### Selection among crystals that contain gallium by minimum direct gap

The aim is to identify, among 12 crystals that contain gallium, a crystal whose minimum direct gap is 1.0 eV within 0.1 eV. Candidates are calculated sequentially with PBE+D3(BJ), using GPAW. Structural relaxation preceded the calculations and was carried out with PBE. For each candidate, the mean atomic mass is known in advance. The values are as follows.

<table>
<tr><th>candidate</th><th>mean atomic mass (u)</th></tr>
<tr><td>Ga5As4P (I-4)</td><td>67.9</td></tr>
<tr><td>GaInO3 (R-3)</td><td>46.5</td></tr>
<tr><td>Ga3SbAsP (Cm)</td><td>72.8</td></tr>
<tr><td>GaSbTe3 (Cc)</td><td>114.9</td></tr>
<tr><td>Ga3As2P (Imm2)</td><td>65.0</td></tr>
<tr><td>GaAgO2 (P6_3/mmc)</td><td>52.4</td></tr>
<tr><td>LuAlGa2O6 (Cm)</td><td>43.7</td></tr>
<tr><td>GaIn2P3 (P3m1)</td><td>65.4</td></tr>
<tr><td>GaIn2AsP2 (P3m1)</td><td>72.7</td></tr>
<tr><td>LuGa3O6 (Cm)</td><td>48.0</td></tr>
<tr><td>GaInAsP (R3m)</td><td>72.6</td></tr>
<tr><td>Al2GaIn2P5 (Cm)</td><td>50.8</td></tr>
</table>

The selection relies on a trend seen in earlier results for crystals that contain gallium: a higher mean atomic mass mostly accompanies a smaller minimum direct gap.

1. The first candidate is GaAgO2, with a calculated minimum direct gap of 1.6 eV.
2. The result is too high. The next candidate therefore has a higher mean atomic mass: GaIn2P3, at 65.4 u, which gives 0.4 eV.
3. From the last two results, a linear estimate locates the target at a mean atomic mass of about 58.9 u. Ga3As2P, at 65.0 u, is the closest candidate left and gives 0.6 eV.

The search concludes with no crystal identified. By the guiding rule and the values obtained in three runs, the mean atomic mass of the wanted crystal should lie between 52.4 u and 65.0 u. Among the candidates not yet tried, none has a mean atomic mass in that range. Of the results, Ga3As2P came closest, at 0.6 eV.